Calculations with PBEsol in the unnamed code were made to find at which biaxial strain in the (010) plane the density of PtMo (Pmma) would come to 16.486 g/cm³, with a tolerance of 0.030 g/cm³. Only the settings -2.4, -1.6, -0.8 and 0 % were open to calculation.

Starting at 0 %, the calculation gave 16.244 g/cm³.

So far the result had been too low. It is known that stretching a crystal usually lowers its density. The search therefore moved to -1.6 %, and this gave 16.578 g/cm³.

A linear estimate from the last two runs placed the target near -1.16 %. The run was made at the nearest available setting, -0.8 %, and gave 16.419 g/cm³.

The results for -1.6 % and -0.8 %, two neighbouring settings, bracketed the target of 16.486 g/cm³ without either lying within the tolerance, so no setting was found. The closest result, 16.419 g/cm³, came from -0.8 %. A linear estimate put the crossing at about -1.14 %.